### Search among point defects in crystals that contain barium for a crystal with the wanted maximum gap near the Fermi level

This search looks for a crystal with a maximum gap near the Fermi level of 2.4 eV, within 0.1 eV, among 12 point defects in crystals that contain barium. Each candidate in turn gets an r2SCAN calculation in VASP. From earlier calculations, the change in volume per atom of every candidate is already known:

| candidate | crystal structure | defect | change in volume (%) |
|---|---|---|---|
| BaSr7Ti8O24 | Pm-3m | Na-doped, cell of 40 atoms | -0.4 |
| BaYCuS3 | Cmcm | Pb-doped, cell of 36 atoms | 3.3 |
| BaLaAlS4 | P2_1/m | Sn-doped, cell of 28 atoms | 2.6 |
| BaH2 | Pnma | Sr-doped, cell of 24 atoms | -2.5 |
| Ba2TiSnO6 | Fm-3m | Bi-doped, cell of 40 atoms | 2.3 |
| BaIF | P4/nmm | 12.5% S | -1.3 |
| BaSrO2 | P-6m2 | N-doped, cell of 36 atoms | 0.8 |
| Ba2SrHf3O9 | Cmmm | 5.56% F | 0.4 |
| BaSr2Ti3O9 | P-3m1 | F-doped, cell of 30 atoms | 1.1 |
| BaTiSe3 | P3m1 | 5.56% As | -0.1 |
| Ba5Ta4O15 | P-3m1 | As-doped, cell of 24 atoms | 7.4 |
| Ba2ZrHfO6 | P4/mmm | Ca-doped, cell of 30 atoms | -0.9 |

For point defects in crystals that contain barium, earlier results indicate that the change in volume per atom and the maximum gap near the Fermi level mostly move in opposite directions. The search therefore picks candidates by their change in volume per atom. First, we calculate As-doped Ba5Ta4O15 and obtain 0.7 eV. This is too low, so the next candidate has a smaller change in volume per atom: Pb-doped BaYCuS3, at 3.3 %. It gives 1.3 eV. To bring the result up toward the target, we choose a smaller change in volume per atom: F-doped BaSr2Ti3O9 with 1.1 %, giving 2.4 eV. After three runs, F-doped BaSr2Ti3O9 reaches 2.4 eV and so meets the target of 2.4 eV.